**Finding the biaxial strain in the (0001) plane that gives MgZn2O3 (P3m1) a target volume per atom**

To find the biaxial strain in the (0001) plane that brings the volume per atom of MgZn2O3 (P3m1) to 12.51 Å³ (within 0.01 Å³), I ran a series of PBE calculations with VASP. The choice is limited to 0, +0.75, +1.5 and +2.25 %, so any answer has to be one of those.

The run at 0 % is the starting point, and it yields 12.33 Å³.

The value so far is too low. Since stretching a crystal usually gives it more volume, the next setting to try is +1.5 %, and that gives 12.51 Å³.

The result is within the tolerance around the target, which ends the search after two runs.